# Search over the biaxial strain in the (001) plane for a target density in WMoO6 (P4mm)

At which biaxial strain in the (001) plane does WMoO6 (P4mm) attain a density of 5.30 g/cm³ (tolerance 0.01 g/cm³)? This is addressed with MACE-MPA-0 calculations performed in MACE 0.3.16. Calculations are available only at the following settings: -2, -1, 0, +1 and +2 %.

The first setting, −1 %, yields 5.40 g/cm³. The result so far is too high. Given that stretching a crystal usually lowers its density, 0 % is chosen next and yields 5.35 g/cm³. The linear estimate is +1.0 %. The nearest setting, +1 %, is calculated next and gives 5.30 g/cm³. This agrees with the target within the tolerance. The search ends after three runs.